Objective: an effective hole mass of 1.51 mₑ ± 0.01 mₑ for Li2TiGeO5 (P4/nmm), reached by adjusting the pressure. Method: PBEsol, run in VASP 6.6.1. Only 0, 5, 10 and 15 GPa are available as settings for the runs.

Starting at 10 GPa, the result is 1.41 mₑ. This is too low, and the direction is not yet known. A second run at 0 GPa gives 1.51 mₑ. This agrees with the target within tolerance, which ends the search.